### Tuning the band gap of K2Se (antifluorite) by biaxial strain in the (001) plane

To find the biaxial strain in the (001) plane at which K2Se (antifluorite) had a band gap of 1.977 eV, within 0.007 eV, a series of PBE+D3+SOC calculations was run in SIESTA 5.4.2. Runs were possible at 0, +1.2, +2.4 and +3.6 % and at no intermediate or further settings.

The first value obtained, at 0 %, was 2.122 eV. At the outermost setting the value was too high. This left the settings on one side only, and of these +2.4 % was taken next. It gave 2.027 eV. A linear estimate from the last two runs put the target at about +3.7 %, so the next run was made at the nearest available setting, +3.6 %. It gave 1.978 eV. The result lay within the tolerance of the target, so the search for 1.977 eV was complete after three runs.